Among 10 films that contain zinc, one with an ionisation energy of 6.1 eV is sought. The tolerance is 0.1 eV. Calculations use LAK in VASP and cover one candidate per run. Structures were not relaxed in this step. They had been relaxed beforehand with PBE. Input data: the band gap of each candidate, from earlier calculations.

```json
[
  {"candidate": "ZnWO4(001)", "crystal structure": "P2/c", "film": "10.0 Å", "band gap (eV)": 3.6},
  {"candidate": "ZnSb(100)", "crystal structure": "Pbca", "film": "9.4 Å", "band gap (eV)": 1.1},
  {"candidate": "ZnS(10-10)", "crystal structure": "wurtzite", "film": "6.7 Å", "band gap (eV)": 3.1},
  {"candidate": "Mg2ZnCdO4(11-20)", "crystal structure": "R3m", "film": "7.8 Å", "band gap (eV)": 1.7},
  {"candidate": "Zn3Cd2TeSe4(100)", "crystal structure": "Imm2", "film": "4.2 Å", "band gap (eV)": 2.4},
  {"candidate": "ZnSn2O5(001)", "crystal structure": "Cmcm", "film": "5.2 Å", "band gap (eV)": 0.4},
  {"candidate": "ZnSnO3(100)", "crystal structure": "C2/m", "film": "18.9 Å", "band gap (eV)": 1.2},
  {"candidate": "MgZnSe2(11-20)", "crystal structure": "R3m", "film": "8.3 Å", "band gap (eV)": 3.0},
  {"candidate": "CdZnS2(11-20)", "crystal structure": "R3m", "film": "8.0 Å", "band gap (eV)": 2.6},
  {"candidate": "K4ZnP2(11-20)", "crystal structure": "R-3m", "film": "5.7 Å", "band gap (eV)": 0.7}
]
```

Earlier results for films that contain zinc show a trend. Those with a larger band gap mostly have a higher ionisation energy. This guides the choice of candidates.

Run 1: ZnSb(100). Result: 5.0 eV.

Too low. The next pick is Mg2ZnCdO4(11-20), whose band gap is larger, at 1.7 eV. It gives 6.1 eV.

This crystal is the one sought. The search ends after two runs.